Among crystals that contain aluminium, one crystal with the wanted minimum direct gap

The task is to find, among 10 crystals that contain aluminium, one whose minimum direct gap equals 3.0 eV to within 0.2 eV. Candidates are calculated one after another with HSE06@PBE, using GPAW 26.7.0. Before these calculations, the structures were relaxed with a different method, PBE.

The candidates are listed below together with their mean atomic mass, which is known beforehand.

```
candidate	mean atomic mass (u)
Rb6AlGaO6 (Cm)	50.4
Al2Ga3InAs6 (C2)	69.0
InAlN2 (I4_1/amd)	42.5
Ca3Al2N4 (C2/c)	25.6
AlBiO3 (R3c)	56.8
NbAlO4 (Imm2)	30.6
Al3Sb2As (I-4m2)	66.6
AlGa4Sb3AsP (Cm)	77.7
Al6SbAs4P (Cm)	51.2
MgZrAl2O6 (R32)	26.5
```

The choice of candidates is guided by a trend seen in earlier results for crystals that contain aluminium, in which a higher mean atomic mass is mostly accompanied by a smaller minimum direct gap.

For Al6SbAs4P, the first crystal examined, the result is 2.1 eV. Since the value is too low, the next candidate should have a lower mean atomic mass. InAlN2, with 42.5 u, gives 2.9 eV. This crystal is therefore the one sought, and the search ends here.